### Mean nearest-neighbour distance of Fe3Si (Fm-3m) as a function of pressure

The aim is to find the pressure at which the mean nearest-neighbour distance of Fe3Si (Fm-3m) equals 2.37 Å to within 0.01 Å. Calculations were performed with PBEsol in GPAW. Calculations are available only at 0, 5, 10 and 20 GPa.

The first run, at 0 GPa, gives 2.40 Å.

Because pressure usually brings the atoms closer together and the present value is too high, setting 10 GPa was taken next. It gave 2.37 Å.

The result agrees with the target of 2.37 Å within the tolerance, so no further runs were made.